Among 11 films that contain silicon, one with an ionisation energy of 4.898 eV, within 0.200 eV, was sought. Each candidate was calculated in turn with HSE06@PBE in GPAW 26.7.0. These calculations used structures relaxed previously with r2SCAN. The table below lists the band gap of each candidate, taken from earlier calculations.

| candidate | crystal structure | film | band gap (eV) |
|---|---|---|---|
| HfSiC2(11-20) | P3m1 | 6.7 Å | 1.9 |
| LaTaSiGeO8(100) | I-4m2 | 6.9 Å | 4.8 |
| Si3Ge(11-20) | R3m | 15.5 Å, H-capped | 1.4 |
| SiSn(11-20) | wurtzite | 4.2 Å, H-capped | 3.3 |
| Si2Ge2H(0001) | – | 13 Å, H-capped, H at the surface | 1.3 |
| ZnSiN2(100) | Pna2_1 | 7.9 Å | 3.4 |
| SiGe3(010) | Imm2 | 19.6 Å, H-capped | 0.9 |
| Ge2SiN4(010) | P2_1/m | 6.0 Å | 2.7 |
| ZrSiGe2O8(100) | Cmmm | 9.3 Å | 2.7 |
| Rb2SiF6(110) | Fm-3m | 9.2 Å | 8.6 |
| Mg2Si(111) | antifluorite | 3.7 Å | 1.3 |

Among films that contain silicon, earlier results had shown that the ionisation energy was mostly higher where the band gap was larger. The candidates were picked with this in mind.

The first candidate was Ge2SiN4(010), with an ionisation energy of 7.004 eV. The result was too high. Next came SiGe3(010), with a smaller band gap of 0.9 eV, which gave 4.434 eV. Being too low, the result pointed to a larger band gap. Si3Ge(11-20) (1.4 eV) was calculated next and gave 4.856 eV. The crystal sought had been found, after three runs.